To identify which of 12 crystals that contain silicon has an effective electron mass of 0.359 mₑ, within 0.010 mₑ, candidates are calculated singly with MS2 in GPAW. For each candidate, the band gap from previous calculations is given in the table below.

| candidate | band gap (eV) |
|---|---|
| MgSiAs2 (I-42d) | 1.553 |
| Cs2SiF6 (Fm-3m) | 7.745 |
| SiC (zinc blende) | 1.673 |
| Rb2SiF6 (Fm-3m) | 7.833 |
| CdSiAs2 (I-42d) | 1.190 |
| SrGaSiH (P3m1) | 0.752 |
| SiO2 (P4_12_12) | 6.039 |
| SiC (wurtzite) | 2.607 |
| TiSiO4 (Cmmm) | 1.502 |
| K2SiF6 (Fm-3m) | 8.089 |
| SiSn (zinc blende) | 0.917 |
| ZnSiAs2 (I-42d) | 1.376 |

As a guide, earlier data on crystals that contain silicon show that the effective electron mass is mostly larger for those whose band gap is larger. The search starts with K2SiF6, which gives 0.561 mₑ. The result is too high. The next candidate, SiO2, has a smaller band gap (6.039 eV) and gives 0.517 mₑ. With the result too high, the search turns to a smaller band gap. SiC (wurtzite), with 2.607 eV, gives 0.357 mₑ. The target of 0.359 mₑ is met by SiC (wurtzite), at 0.357 mₑ. The search took three runs.